Reaching a set mean nearest-neighbour distance in TaNbPdS6 (single layer) by varying the biaxial strain in its plane

The question is which biaxial strain in its plane gives TaNbPdS6 (single layer) a mean nearest-neighbour distance of 2.4325 Å, to within 0.0010 Å. I answered it with MACE-MPA-0 calculations in MACE. Runs are only available at 0, +1, +2 and +3 %.

At 0 % the result is 2.4185 Å. The value is too low, and since stretching a crystal usually moves its atoms apart, the next run uses +1 %. It gives 2.4255 Å. A straight line through the last two runs reaches the target at about +2.0 %. The nearest available setting is +2 %, which gives 2.4327 Å. That is close enough, so the search stops after three runs.